The task is to find, among 13 crystals that contain arsenic, one with an effective electron mass of 0.282 mₑ within 0.020 mₑ. Candidates are calculated one after another using mBJ in VASP. Structural relaxation was done beforehand, with PBEsol.

From previous calculations we already know the band gap of each candidate. These values are collected in the following table.

```
candidate,band gap (eV)
GaIn2BAs4 (I-4),1.3
B3SbAsP (P3m1),0.9
NaLiAs2Se4 (Cm),0.7
Ca6AsPN2 (Pmn2_1),1.8
AlIn2As3 (Cm),1.2
MgZnAs2O7 (C2),4.4
AlGa3AsP3 (R3m),2.2
Al4SbAs3 (R3m),1.3
Al5As3P2 (R3m),2.1
Ga3In3Sb3As2P (Pm),0.3
Al3AsP2 (P3m1),2.1
AlAsO4 (P3_221),6.5
GaB3As4 (P-43m),1.0
```

In earlier results for crystals that contain arsenic, crystals with a larger band gap have usually had a larger effective electron mass. The search makes use of this trend.

1. The search begins with Ca6AsPN2, for which the result is 0.527 mₑ.
2. The result is above the target, so we move to a crystal with a smaller band gap. We choose Ga3In3Sb3As2P (0.3 eV), which gives 0.060 mₑ.
3. From a straight line through the two most recent results, we need a band gap of about 1.0 eV. GaB3As4, with 1.0 eV, is the closest of the remaining candidates and gives 0.282 mₑ.

The target of 0.282 mₑ is met within the tolerance, so this is the crystal we wanted.